## Determination of the biaxial strain in the (001) plane giving a set volume per atom for CsHgF3 (cubic perovskite)

Task: find the biaxial strain in the (001) plane at which CsHgF3 (cubic perovskite) has a volume per atom of 20.189 Å³ (tolerance 0.040 Å³). Method: PBE, in VASP 6.6.1. Only the settings -1, 0, +1 and +2 % are available for calculation.

First result, at 0 %, is 20.405 Å³.

The value is too high. Given that stretching a crystal usually gives it more volume, the appropriate next setting is −1 %. The run with −1 % gives 20.173 Å³. That meets the target of 20.189 Å³ within the tolerance, so no further run is needed.